# Selection of sheets that contain tellurium by electron affinity

Which of 9 sheets that contain tellurium has an electron affinity of 3.849 eV, within 0.020 eV? The electron affinity is calculated for one candidate at a time with r2SCAN+rVV10 in VASP 6.6.1. Before these calculations, the structures were relaxed with rev-vdW-DF2. The table lists the band gap of each candidate as obtained in earlier calculations.

| candidate | form | band gap (eV) |
|---|---|---|
| SnBiSbTe4 | 2 layers | 0.564 |
| PbSb2Te4 | single layer | 1.006 |
| PbBi2Te4 | 2 layers | 0.802 |
| Sn2BiSb3Te8 | 2 layers | 0.501 |
| MoTe2 | turned 180°, Te over Te | 1.191 |
| Sn2TeSe | 2 layers | 0.827 |
| Mo2Te3Se | 2 layers | 0.951 |
| CrSiTe3 | 2 layers | 0.687 |
| Sb4Te5Se | single layer | 0.798 |

In earlier results for sheets that contain tellurium, those with a larger band gap mostly showed a smaller electron affinity. Candidates are chosen with this in mind.

For CrSiTe3, the first candidate, the electron affinity comes out as 4.540 eV.

Too high, so the search turns to a larger band gap, choosing PbSb2Te4 (1.006 eV), which gives 4.255 eV.

The value is too high. MoTe2 is calculated next, because its band gap of 1.191 eV is larger. The result is 3.854 eV.

This meets the target of 3.849 eV within the tolerance, so the crystal is the one looked for.